The search covers 13 crystals of space group P3m1. Fermi velocity is calculated successively with PBE in VASP until a value within 0.07 ×10⁵ m/s of 2.86 ×10⁵ m/s is found.

Each candidate is listed with its known mean atomic mass.

| candidate | mean atomic mass (u) |
|---|---|
| EuSnSbN | 101.61 |
| In2AsN | 79.64 |
| HfPbSbN | 130.36 |
| FeNiPt | 103.21 |
| MnCoPt | 102.98 |
| NiCuPt | 105.77 |
| CoCuPt | 105.85 |
| TiMoCN | 42.46 |
| CdHgSbCl | 117.55 |
| TaRuW | 155.29 |
| FeRhBiAs | 110.66 |
| VSnBC | 48.12 |
| VSiSnC | 52.44 |

Among crystals of space group P3m1, a higher mean atomic mass has mostly gone with a higher Fermi velocity in earlier results, and the search uses this.

TaRuW is calculated first. Result: 4.37 ×10⁵ m/s. Since the value is above the target, CdHgSbCl is chosen for its lower mean atomic mass (117.55 u). Result: 3.63 ×10⁵ m/s. A straight line through the last two results puts the target at a mean atomic mass of about 78.28 u. Of the candidates left, In2AsN comes nearest, at 79.64 u, and it gives 3.45 ×10⁵ m/s. This is too high, so a crystal with a lower mean atomic mass is next: VSiSnC, with 52.44 u. It gives 2.54 ×10⁵ m/s. The search ended without a match. Based on the results so far and the rule that guided the search, the wanted crystal should have a mean atomic mass between 52.44 u and 79.64 u. None of the untried candidates lies in that range. The closest result was that of VSiSnC, at 2.54 ×10⁵ m/s.